A crystal with a mean nearest-neighbour distance of 2.0325 Å, within 0.0300 Å, was sought among 14 crystals that contain hafnium. The mean nearest-neighbour distance was calculated for one candidate after another with PBEsol in VASP 6.6.1. The mean atomic mass is already known for every candidate and is listed below:

```json
[
  {"candidate": "HfTaN2 (P3m1)", "mean atomic mass (u)": 97},
  {"candidate": "SrHfSnPbO6 (P4/mmm)", "mean atomic mass (u)": 69},
  {"candidate": "ZrHfB2 (P4/mmm)", "mean atomic mass (u)": 73},
  {"candidate": "HfSnSe4 (Pc)", "mean atomic mass (u)": 102},
  {"candidate": "Hf2Ti2VN5 (C2/m)", "mean atomic mass (u)": 57},
  {"candidate": "HfPt (P4/mmm)", "mean atomic mass (u)": 187},
  {"candidate": "CaHfO3 (cubic perovskite)", "mean atomic mass (u)": 53},
  {"candidate": "HfSi7C8 (P3m1)", "mean atomic mass (u)": 29},
  {"candidate": "HfRu3N4 (C2/m)", "mean atomic mass (u)": 67},
  {"candidate": "ZrHf2Sn3N8 (C2/m)", "mean atomic mass (u)": 65},
  {"candidate": "Hf2GeSnO8 (Cmm2)", "mean atomic mass (u)": 56},
  {"candidate": "HfTiNi2Sn2 (P-4m2)", "mean atomic mass (u)": 97},
  {"candidate": "ZrHf2SiO8 (I-42m)", "mean atomic mass (u)": 50},
  {"candidate": "HfTiW2O10 (Pmm2)", "mean atomic mass (u)": 54}
]
```

Earlier results for crystals that contain hafnium show that those with a higher mean atomic mass mostly have a larger mean nearest-neighbour distance, and this was used to guide the choice of candidates. The search was started with HfPt, which gave 2.8592 Å. The result exceeded the target, and HfTaN2, whose mean atomic mass was 97 u, was chosen for its lower mean atomic mass. It gave 2.0313 Å. This lies within the tolerance, and the search was stopped after two runs, with this crystal as the result.